## Picking a crystal from crystals that contain cadmium to match a set elastic constant C12

Question: which of these 12 crystals that contain cadmium reaches an elastic constant C12 of 99.76 GPa, within 4.00 GPa? I answer it by calculating candidates one by one with SevenNet-0+D3(BJ) in SevenNet. From earlier calculations, the candidates have the following formation energies.

| candidate | formation energy (eV/atom) |
|---|---|
| Cd4TeSeS2 (P3m1) | -0.550 |
| MnCdSe2 (R3m) | -0.480 |
| MgCdGeSnO6 (R3) | -1.881 |
| Mg4ZnCdO6 (P-3m1) | -2.306 |
| AlInCdO4 (R3m) | -1.965 |
| MgZnCd2S4 (P3m1) | -0.912 |
| MgZnCd2Se4 (P3m1) | -0.747 |
| CdH2O2 (P-3m1) | -1.113 |
| MgZn2CdO4 (P3m1) | -1.656 |
| MgGa4CdO8 (F-43m) | -1.977 |
| MgCdSn2O6 (R3) | -1.889 |
| ZnCdHgTe3 (P3m1) | -0.277 |

Among crystals that contain cadmium, a higher formation energy has mostly gone with a lower elastic constant C12 in earlier results, and this guides my choice.

First I calculate AlInCdO4: 117.21 GPa. The result is above the target. Next I try MgZn2CdO4, whose formation energy is higher (-1.656 eV/atom), and obtain 96.79 GPa. That matches the target of 99.76 GPa within the tolerance, so I stop here.